The question addressed here is which of 9 crystals of space group P3m1 has an effective electron mass of 0.19 mₑ, within 0.02 mₑ. The effective electron mass is calculated with r2SCAN in GPAW 26.7.0, one candidate at a time. Values of the band gap, known from earlier calculations, are tabulated below for all candidates.

```
candidate  band gap (eV)
YAlP2               1.68
YAlN2               2.27
Zn4CdS5             1.93
YAlAs2              1.32
Zn5HgS6             1.43
Si7PbC8             0.36
NaAgBr2             2.32
LuScO3              4.07
TiSiSn2O8           3.78
```

Within crystals of space group P3m1, earlier results show a larger effective electron mass mostly accompanying a larger band gap, which guides the selection.

1. A first calculation for YAlAs2 yields 0.14 mₑ.
2. The result lies below the target. Moving to a larger band gap, the next candidate is YAlP2, at 1.68 eV, and it gives 0.57 mₑ.
3. A straight line through the last two results puts the target at a band gap of about 1.36 eV. Of the remaining candidates, Zn5HgS6 comes nearest (1.43 eV), and it gives 0.20 mₑ.

This crystal is the one looked for, and no further candidates need to be examined.